For TaNbO5 (Pmc2_1), we look for the biaxial strain in the (010) plane that brings the minimum direct gap to 2.658 eV, within 0.008 eV. Each run uses PBEsol in Quantum ESPRESSO. The runs are limited to -1.2, 0, +1.2 and +2.4 %, and nothing in between.

We begin with 0 %, which gives 2.731 eV. That lands above the target. To see which way to go, we run a second time at -1.2 % and get 2.785 eV. We take a linear estimate through the last two runs: about +1.6 %. The nearest available setting, +1.2 %, gives 2.680 eV. We're heading the right way and need to go further, so we run +2.4 % and get 2.638 eV. No setting does the job. The neighbours +1.2 % and +2.4 % bracket 2.658 eV, but both miss the tolerance. Of the two, +2.4 % gets nearest, with 2.638 eV. Interpolating linearly between them, we would hit 2.658 eV at about +1.8 %.